Searching crystals of space group P-4m2 that contain oxygen for a target mean nearest-neighbour distance

Using r2SCAN in VASP, we go through 11 crystals of space group P-4m2 that contain oxygen one by one, looking for a mean nearest-neighbour distance of 2.19 Å within 0.04 Å.

We already have the mean atomic mass for all candidates, as listed below.

| candidate | mean atomic mass (u) |
|---|---|
| Hf4SiGeSn2O16 | 54.50 |
| Cs2K3NaTeO2 | 62.86 |
| TaBiO4 | 75.65 |
| ZrGe3O8 | 36.43 |
| Hf3GeO8 | 61.34 |
| ZrSi3O8 | 25.29 |
| ScNbO4 | 33.64 |
| Ba3SrCa2Mo2O12 | 48.18 |
| MgHg3O4 | 86.26 |
| Cs2K3LiTeO2 | 61.07 |
| KLiH2O2 | 13.34 |

For crystals of space group P-4m2 that contain oxygen, earlier calculations suggest that the mean atomic mass and the mean nearest-neighbour distance tend to rise together: a higher mean atomic mass mostly means a larger mean nearest-neighbour distance. That guides which candidate to try.

The first candidate is KLiH2O2, and its mean nearest-neighbour distance comes out as 1.48 Å.

Too low a value calls for a higher mean atomic mass. The candidate Hf4SiGeSn2O16, with 54.50 u, is calculated next and gives 1.86 Å.

That is too low, so a crystal with a higher mean atomic mass is next: TaBiO4, whose mean atomic mass is 75.65 u. It gives 2.13 Å.

A straight line through the last two results puts the target at a mean atomic mass of about 80.35 u. Of the candidates left, MgHg3O4 comes nearest (86.26 u), and it gives 2.16 Å.

With that, the crystal we were after is found, after four runs.